The search concerns ZnHgSeS (P3m1): which share of Se replaced by Te gives a volume per atom of 26.148 Å³, within 0.200 Å³? It is carried out with MACE-MPA-0 in MACE 0.3.16. Only the settings 0, 25, 50, 75 and 100 % can be used for runs.

At 75 %, the first result is 27.595 Å³. The result exceeds the target. To learn the direction, a second run is made at 100 %. It gives 28.384 Å³. A straight line through the two latest results meets the target at about 29 %. The setting 25 % is taken as nearest and gives 26.073 Å³. The target is reached within the tolerance, and the search is stopped.

For reference, the runs are tabulated below in the order in which they were made.

```
share replaced (%)  volume per atom (Å³)
75                                27.595
100                               28.384
25                                26.073
```